Out of 15 crystals of two elements, I looked for one with a volume per atom of 17.57 Å³, within 0.70 Å³. Each candidate was calculated in turn using PBE in the unnamed code.

For each candidate, the known mean atomic mass is shown in the table below.

```
candidate,structure,mean atomic mass (u)
SiP5,P6/mmm,30.49
ZrC,P6/mmm,51.62
MoS,rock salt,64.00
BeTe,P6/mmm,68.31
Ge4N,Pm-3m,60.91
NaSc,CsCl type,33.97
LaZr,P4/mmm,115.07
GaH3,P6/mmm,18.19
As2F,P6_3/mmc,56.28
Hf5Te,P4/mmm,170.01
CdC3,Cu3Au type,37.11
Cd4S3,P3m1,77.97
Be3S5,P-43m,23.42
Si2C,P-62m,22.73
AsTe2,CdI2 type,110.04
```

Earlier results for crystals of two elements show that those with a higher mean atomic mass mostly have a larger volume per atom, and this was used to guide the choice of candidates. The calculation for SiP5, the first candidate, gives 15.87 Å³. As this is too low, a crystal with a higher mean atomic mass was needed, and CdC3, at 37.11 u, gives 11.01 Å³. For CdC3 the value went the wrong way, which shows that the mean atomic mass does not decide everything. The search carries on from here. Since the result is too low, I moved to Cd4S3, whose mean atomic mass is higher at 77.97 u, and this gives 26.39 Å³. A linear estimate based on the last two results suggests a mean atomic mass of about 54.54 u. Of the remaining crystals, As2F (56.28 u) lies nearest to this, and its result is 16.23 Å³. Based on a straight line through the last two results, the mean atomic mass needed is about 59.14 u. The closest remaining candidate is Ge4N (60.91 u), giving 17.36 Å³. Since this is within the tolerance, the search ended here with the crystal that was being looked for, having needed five runs.